The question is which biaxial strain in the (11-20) plane gives Mg3HgSe2S2 (P3m1) a volume per atom of 24.66 Å³, to within 0.03 Å³. I answered it with LDA calculations in SIESTA 5.4.2. Runs are only available at -3, -2, -1 and 0 %.

First run at 0 %, result 24.87 Å³. So far the result is too high. Because stretching a crystal usually gives it more volume, the setting moves to −2 %, which gives 24.46 Å³.

Drawing a straight line through the last two results gives about −1.0 %. At −1 %, the closest setting, the result is 24.66 Å³. Close enough to 24.66 Å³, so that ends the search after three runs.